The question is which of 10 sheets that contain zirconium has an in-plane Young's modulus of 39.5 N/m, to within 1.0 N/m. We answer it with PBE calculations in VASP, one candidate at a time.

Earlier calculations report the mean nearest-neighbour distance of all candidates, and the table below summarises these values.

```
candidate  mean nearest-neighbour distance (Å)
ZrSeS                                   2.6161
Zr3SnS8                                 2.5819
ZrTe2                                   2.9169
ZrHf2S6                                 2.5542
ZrSn2S6                                 2.5946
ZrS2                                    2.5738
ZrTeSe                                  2.7714
ZrSe2                                   2.7058
ZrBrN                                   2.3614
ZrHfSnS6                                2.5678
```

Among sheets that contain zirconium, a larger mean nearest-neighbour distance mostly goes with a lower in-plane Young's modulus in earlier results. We use this trend to choose the next candidate.

The first candidate, ZrHfSnS6, gives 62.2 N/m.

Since the result is too high, the next candidate has a larger mean nearest-neighbour distance. For ZrSe2 (2.7058 Å), we obtain 61.5 N/m.

The value exceeds the target, and we choose ZrTeSe, whose mean nearest-neighbour distance is larger at 2.7714 Å. It gives 45.4 N/m.

To bring the value down, we select ZrTe2, whose mean nearest-neighbour distance of 2.9169 Å is larger, and obtain 40.1 N/m.

This crystal meets the requirement, and no further candidates need checking.